### Locating the biaxial strain in the (001) plane at which CoCuAu2Pd2 (Pm) attains a target density

For CoCuAu2Pd2 (Pm), we seek the biaxial strain in the (001) plane that yields a density of 13.64 g/cm³ to within 0.03 g/cm³, by means of PET-OMat-S calculations in UPET 0.3.1. The settings considered here are limited to -2, -1, 0, +1 and +2 %.

An initial run at 0 % yields 13.33 g/cm³.

The result to date is too low. It is established that stretching a crystal usually lowers its density, so the search continues with -2 %, for which a value of 13.63 g/cm³ is obtained.

As this matches 13.64 g/cm³ within the tolerance, the procedure is complete after two runs.